Search over strain along [010] under uniaxial stress for a given mean nearest-neighbour distance of Ba2SrTi3O9 (Cmmm)

Task: set the strain along [010] under uniaxial stress so that the mean nearest-neighbour distance of Ba2SrTi3O9 (Cmmm) is 2.1306 Å, within 0.0020 Å. Method: PBE. Program: the unnamed code. The available settings are -3.6, -2.4, -1.2 and 0 %. No other setting can be run.

Start at 0 %. The run gives 2.1540 Å.

The value is too high. We know that stretching a crystal usually moves its atoms apart. So we move to −2.4 %. The result is 2.1317 Å.

This is close enough. The search stops.